Which of 14 crystals of space group P1 has a Young's modulus of 66.70 GPa, within 9.00 GPa? The Young's modulus is calculated for one candidate at a time, with PET-MAD-S 1.6 in UPET 0.3.1.

Earlier calculations give the mean nearest-neighbour distance for every candidate, as shown in the table.

```
candidate       mean nearest-neighbour distance (Å)
K4Se3S3                                        2.60
Mg3ZnSi4N8                                     1.82
In10Sb3As6P                                    2.66
TaNbN                                          2.15
Al2GaAs2P                                      2.41
ZnCdHgTe3                                      2.71
TaNb3As3P                                      2.58
Mg4Ga2Ag2Se3S5                                 2.38
Zn3Cd3Te4SeS                                   2.57
Be2SiSnSb3As                                   2.40
ZnAg2GeTe2Se2                                  2.53
ScGa4In3N8                                     2.00
Ga2InB3As2P4                                   2.11
Hf2NbWO8                                       2.05
```

The choice here is guided by earlier results for crystals of space group P1: a larger mean nearest-neighbour distance mostly comes with a lower Young's modulus.

The search begins with TaNbN. Its Young's modulus is 260.24 GPa. This is too high, so a crystal with a larger mean nearest-neighbour distance is tried next: ZnCdHgTe3, whose mean nearest-neighbour distance is 2.71 Å. It gives 43.43 GPa. Next comes In10Sb3As6P, whose mean nearest-neighbour distance of 2.66 Å is closest to the linear estimate of 2.65 Å. Its result is 61.58 GPa. This is the crystal that was sought, and no further candidates need to be checked.